Goal: a mean nearest-neighbour distance of 2.7510 Å, within 0.0200 Å, among 8 crystals of space group P-43m. The mean nearest-neighbour distance comes from r2SCAN calculations in the unnamed code, one candidate at a time. The mean atomic mass of each candidate is already known and is listed below.

| candidate | mean atomic mass (u) |
|---|---|
| Si3Ge5 | 56 |
| Zn4TeS3 | 61 |
| Mg3CdSe4 | 63 |
| HgPb3Se4 | 142 |
| Ti4Pd3PtGe4 | 83 |
| La4Pt4BiSb3 | 159 |
| Ga3In5Ir4 | 129 |
| Ga3In5Pt4 | 130 |

For crystals of space group P-43m, those whose mean atomic mass is higher have mostly had a mean nearest-neighbour distance that is larger as well, according to earlier results. That guides which candidate comes next.

The first candidate is Ga3In5Ir4, and its mean nearest-neighbour distance comes out as 2.6602 Å. The value falls short, so I move to HgPb3Se4, where the mean atomic mass is higher (142 u). It gives 2.8037 Å. A linear estimate from the last two results gives a mean atomic mass of about 137 u. The closest remaining candidate is Ga3In5Pt4 (130 u). Its result is 2.6842 Å. Summary after three runs: the search found no crystal. With 2.7510 Å as the target, the search rule and the results in hand place the wanted mean atomic mass between 130 u and 142 u, and no remaining candidate has a value there. The closest result was 2.8037 Å, for HgPb3Se4.